The question here is at which biaxial strain in the (0001) plane the volume per atom of Nb5MoN6 (P-6m2) reaches 10.68 Å³, within 0.03 Å³. I answered it with PBEsol calculations in VASP. Only a fixed set of settings could be run, namely -1.6, -0.8, 0, +0.8 and +1.6 %.

A first run at 0 % resulted in 10.52 Å³. The last result was too low, and because stretching a crystal usually gives it more volume, the following run used +1.6 %. It returned 10.80 Å³. A straight line through the last two runs reaches the target at about +0.91 %. The nearest available setting is +0.8 %, and it gave 10.66 Å³. Since this value lies within the tolerance, no further runs were needed, and the search took three runs in total.

All of the calculations discussed above are summarised in the following table in order of execution.

| strain (%) | volume per atom (Å³) |
|---|---|
| 0 | 10.52 |
| 1.6 | 10.80 |
| 0.8 | 10.66 |